# Worked example: a target Young's modulus among crystals that contain carbon

Among 10 crystals that contain carbon, we seek a Young's modulus of 461.1 GPa, within 10.0 GPa. Each trial is one PBEsol calculation in the unnamed plane-wave code. From earlier calculations, the candidates have the following values of formation energy.

```
candidate         formation energy (eV/atom)
Ta2WC3 (C2/m)                        -0.3978
Zn2CdC3N6 (C2/m)                      0.0091
Hf3CN2 (Immm)                        -1.6437
ScAl3C3 (P-6m2)                       0.2704
Y2C3N6 (C2/m)                        -0.8450
HfAlCN (R3m)                         -0.8871
ZrHf2CN2 (P3m1)                      -1.6247
ZrAlC2 (R-3m)                        -0.0815
Zr2VC3 (P-3m1)                       -0.7094
Hf6Al2CN (C2/m)                      -0.8280
```

Earlier results for crystals that contain carbon show that a higher formation energy mostly goes with a lower Young's modulus. This guides the choice. First, ZrAlC2. Its Young's modulus comes out as 223.6 GPa. This is too low, so a crystal with a lower formation energy comes next: HfAlCN, with a formation energy of -0.8871 eV/atom. It gives 284.4 GPa. Too low, so the next pick has a lower formation energy: ZrHf2CN2, -1.6247 eV/atom, giving 442.1 GPa. Since the value is too low, Hf3CN2 follows, its formation energy being lower at -1.6437 eV/atom. It yields 456.9 GPa. Its value matches 461.1 GPa within the tolerance, so this is the crystal looked for.